### The minimum optical phonon frequency of crystals of space group P-6m2 and the search for a target value

Among 10 crystals of space group P-6m2, the one with a minimum optical phonon frequency of 36.74 cm⁻¹, within 6.00 cm⁻¹, is sought. The minimum optical phonon frequency is calculated for one candidate at a time, with PBEsol in GPAW. For each candidate, volume per atom has already been calculated. The results are given in the table.

| candidate | volume per atom (Å³) |
|---|---|
| Ba2TlPCl2 | 33.478 |
| CaAlGe | 22.427 |
| Al2CuIr | 13.844 |
| LaScO3 | 18.298 |
| MgZnO2 | 11.190 |
| YNbSN2 | 14.467 |
| Mg4As2S | 25.963 |
| Al2CuPt | 14.277 |
| Ti2SiGe | 16.930 |
| TaW2C3 | 10.604 |

The choice is guided by earlier results for crystals of space group P-6m2. In these, a larger volume per atom mostly went with a lower minimum optical phonon frequency. First, LaScO3 is calculated. The result is 112.24 cm⁻¹. The result is too high. A larger volume per atom is therefore sought. Mg4As2S is chosen (25.963 Å³), and it gives 28.17 cm⁻¹. Too low a value is found. Next comes CaAlGe, whose volume per atom is smaller, at 22.427 Å³. The result is 38.40 cm⁻¹. The crystal sought has therefore been found.